Finding the pressure at which Si3N4 (P6_3/m) reaches a target lattice parameter c

To find the pressure that brings the lattice parameter c of Si3N4 (P6_3/m) to 2.8963 Å (tolerance 0.0020 Å), we ran a series of MACE-MPA-0 calculations in MACE 0.3.16. Only the settings 0, 2.5, 5 and 7.5 GPa are accessible in the present set of runs.

The first run, at 0 GPa, gives 2.9175 Å. At this stage the result was too high. It is known that pressure usually shortens the lattice parameters, so 5 GPa was chosen next, giving 2.8995 Å.

Continuing beyond the previous setting to 7.5 GPa gives 2.8912 Å. Neither 5 GPa nor 7.5 GPa, which are neighbouring settings, gives a result within the tolerance, although the target of 2.8963 Å lies between their values. The closest result is that of 5 GPa, namely 2.8995 Å. A linear estimate between the two points gives about 6.0 GPa.

A full record of the runs, kept in the order of execution, is given in the table below.

| pressure (GPa) | c (Å) |
|---|---|
| 0 | 2.9175 |
| 5 | 2.8995 |
| 7.5 | 2.8912 |